# Selection of a candidate from crystals of space group I-4m2 that contain arsenic on the basis of basal-plane lattice thermal conductivity at 300 K

We sought, among 8 crystals of space group I-4m2 that contain arsenic, a crystal with a basal-plane lattice thermal conductivity at 300 K of 20.9 W/(m K), within 1.0 W/(m K). The basal-plane lattice thermal conductivity at 300 K was calculated for one candidate at a time with PBEsol in GPAW. For reference, the values of Debye temperature obtained in earlier calculations are summarised below for all candidates.

| candidate | elastic Debye temperature (K) |
|---|---|
| Al2InAs3 | 318 |
| AlGa2As3 | 343 |
| Al3As2P | 419 |
| GaB2SbAs2 | 450 |
| AlB2AsP2 | 677 |
| Al2InAsP2 | 378 |
| Al3AsP2 | 468 |
| Al2GaAs3 | 360 |

The choice of the next candidate draws on earlier results for crystals of space group I-4m2 that contain arsenic, in which a higher Debye temperature was mostly accompanied by a higher basal-plane lattice thermal conductivity at 300 K.

Starting with AlGa2As3, the calculated basal-plane lattice thermal conductivity at 300 K is 32.2 W/(m K). Being above the target, this result points to a lower Debye temperature. Al2InAs3, with 318 K, was therefore calculated next and gives 21.5 W/(m K). This crystal meets the requirement, and no further candidates were examined.